Among 11 crystals with the antifluorite structure, I searched for one with a band gap of 5.116 eV, within 0.100 eV. The calculations used PBE+D3(BJ) in Quantum ESPRESSO, one candidate per run.

From earlier calculations we have the volume per atom for each candidate:

| candidate | volume per atom (Å³) |
|---|---|
| Ag2S | 19.173 |
| Rb2S | 38.134 |
| Li2S | 14.395 |
| Mg2Pb | 26.210 |
| K2S | 32.853 |
| In2Au | 23.649 |
| Li2O | 7.723 |
| Li2Se | 16.748 |
| Al2Au | 17.927 |
| Mg2Sn | 25.188 |
| Na2S | 22.336 |

Among crystals with the antifluorite structure, a larger volume per atom mostly goes with a smaller band gap. That is what earlier results show. It guided my choice here.

The first candidate is Li2S. Its band gap comes out as 3.341 eV. This falls short. Li2O has a smaller volume per atom, 7.723 Å³, so I tried it next. It gives 5.122 eV. That matches the target of 5.116 eV. The search ends with this crystal, after two runs.